**Tuning the lattice parameter c of MgCdS2 (Cm) by share of S replaced by Te**

The aim was to find the share of S replaced by Te at which the lattice parameter c of MgCdS2 (Cm) came to 7.9485 Å, within 0.0400 Å. The runs used r2SCAN0 in the unnamed plane-wave code. Only a fixed set of settings was available for the simulations: 0, 25, 50, 75 and 100 %.

The search began at 25 %, which gave 7.2187 Å. Too low, and with only one point the direction was unknown. A second run at 50 % gave 7.4702 Å. A linear estimate from the last two runs put the target near 98 %, so the run was made at 100 %, the closest setting available. It gave 7.9304 Å. This result fell within the tolerance, so no further runs were needed. In all, the search took three runs.